This search covers 10 films that contain zinc. The target is an electron affinity of 3.310 eV, with a tolerance of 0.050 eV, and I calculate the candidates singly with WC in GPAW 26.7.0. All structures were relaxed beforehand with PBEsol, and I kept them fixed for the calculations reported here. Here are the known values of the band gap for the candidates, taken from earlier calculations.

<table>
<tr><th>candidate</th><th>crystal structure</th><th>film</th><th>band gap (eV)</th></tr>
<tr><td>Zn2TeS(11-20)</td><td>R3m</td><td>4.0 Å</td><td>2.895</td></tr>
<tr><td>Zn3CdO4(010)</td><td>Cm</td><td>8.3 Å</td><td>0.988</td></tr>
<tr><td>MgZnO2(001)</td><td>–</td><td>11 Å, Zn at the surface</td><td>1.431</td></tr>
<tr><td>Mg2ZnHg2Te5(010)</td><td>Cm</td><td>4.5 Å</td><td>2.087</td></tr>
<tr><td>ZnO(001)</td><td>rock salt</td><td>10.7 Å</td><td>0.779</td></tr>
<tr><td>Zn2Cd2TeS3(11-20)</td><td>–</td><td>8 Å, Te at the surface</td><td>2.146</td></tr>
<tr><td>ZnSe(10-10)</td><td>wurtzite</td><td>3.4 Å</td><td>2.518</td></tr>
<tr><td>MgZnSe2(11-20)</td><td>R3m</td><td>12.2 Å</td><td>2.069</td></tr>
<tr><td>MgZnTe2(11-20)</td><td>P3m1</td><td>6.6 Å</td><td>2.277</td></tr>
<tr><td>CdZnS2(11-20)</td><td>–</td><td>8 Å, S at the surface</td><td>2.133</td></tr>
</table>

To choose the next candidate, I relied on earlier results for films that contain zinc: in these, a larger band gap mostly comes with a smaller electron affinity.

The first candidate is CdZnS2(11-20), with an electron affinity of 4.002 eV.

Above target, so the next candidate is Zn2TeS(11-20), with a larger band gap of 2.895 eV. It gives 2.825 eV.

Drawing a straight line through the two latest results suggests a band gap of roughly 2.581 eV. The closest remaining crystal is ZnSe(10-10), at 2.518 eV, which yields 3.176 eV.

A straight line through the last two results puts the target at a band gap of about 2.374 eV. Of the remaining candidates, MgZnTe2(11-20) comes nearest (2.277 eV), and it gives 3.341 eV.

I therefore ended the search here, since this is the crystal I set out to find.